The question is which of 8 crystals of space group P-6m2 has a Young's modulus of 91 GPa, within 2 GPa. I calculated the Young's modulus for one candidate at a time, with PBE+D3(BJ) in VASP.

I looked up the mean nearest-neighbour distance for each candidate in earlier calculations. The table below lists them.

```
candidate  mean nearest-neighbour distance (Å)
WMoSe2S2                                 2.469
AlBAsN                                   1.878
TiTaSe4                                  2.578
TaWSe2S2                                 2.501
WMo3S8                                   2.401
InS                                      2.533
InBAsN                                   2.013
GaBAsN                                   1.901
```

Earlier results tell us something about crystals of space group P-6m2. When the mean nearest-neighbour distance is larger, the Young's modulus is mostly lower. I relied on that. I started with WMoSe2S2, which gives 110 GPa. The result is above the target. I moved to a crystal with a larger mean nearest-neighbour distance, TiTaSe4 with 2.578 Å. It comes out at 83 GPa. Joining the last two results with a straight line, the target falls at a mean nearest-neighbour distance of about 2.546 Å. Of the remaining crystals, InS is closest, at 2.533 Å. It gives 42 GPa. With InS, the rule of thumb failed. Other factors besides mean nearest-neighbour distance matter here. To bring the value up I take TaWSe2S2, whose mean nearest-neighbour distance of 2.501 Å is smaller. It yields 91 GPa. That matches the target of 91 GPa. The search ends with this crystal, after four runs.